This search covers 9 crystals of space group P3m1. The goal is an effective electron mass of 0.40 mₑ, within 0.02 mₑ. Each candidate is calculated in turn with PBEsol in GPAW 26.7.0. Previously calculated values of the band gap are shown below. Each row is one candidate.

| candidate | band gap (eV) |
|---|---|
| Mg3SbP | 0.64 |
| Ti3GeO8 | 3.54 |
| NaLiS2 | 1.09 |
| ZnPbS2 | 0.65 |
| Cd4SiGeO8 | 1.03 |
| MgCd4Hg3Se4S4 | 0.31 |
| Si7SnC8 | 0.72 |
| Zn6Te2SeS3 | 0.33 |
| YScAl2In2N6 | 1.40 |

Candidates are chosen with one trend in mind. In earlier results for crystals of space group P3m1, those with a larger band gap mostly show a larger effective electron mass. The search starts with Ti3GeO8. The result is 1.33 mₑ. The value exceeds the target. The search moves to a smaller band gap. NaLiS2 has 1.09 eV and gives 0.49 mₑ. The last two results, joined by a straight line, suggest a band gap of about 0.83 eV. Si7SnC8 is nearest among those left, at 0.72 eV. It gives 0.38 mₑ. This matches the target of 0.40 mₑ within the tolerance. The search ends with this crystal.